The aim is the share of Ti replaced by V giving TiB2 (P6/mmm) a volume per atom of 7.88 Å³, within 0.04 Å³, found by PBEsol calculations in Quantum ESPRESSO. The computed data cover only the settings 0, 33.3, 66.7 and 100 %.

A first calculation at 0 % yields 8.38 Å³. Since the result at the extreme setting was already too high, the search continues on the one remaining side with 33.3 %, which gives 8.13 Å³. A straight line through the last two runs reaches the target at about 67 %, and the nearest available setting, 66.7 %, gives 7.89 Å³. As this lies within the tolerance, no further runs are needed. The search took three runs.